Using MACE-MPA-0+D3(BJ) in MACE, we searched for the biaxial strain in the (001) plane that brings the strain normal to the plane of W3MoS8 (Imm2) to 0.432 %, with a tolerance of 0.050 %. Our runs are restricted to -1.6, -0.8, +0.8 and +1.6 %, which means any answer must come from among these points.

We began at +1.6 % and obtained -0.474 %. The value obtained so far was too low, and since a crystal that is stretched in a plane usually gets thinner across it, the search moved to +0.8 %, which gave -0.233 %. Following a straight line through the previous two results, we expected to meet the target at about -1.41 %. The closest available setting, -1.6 %, gave 0.459 %. The result matches the target of 0.432 % within the tolerance, and with three runs made the search was finished.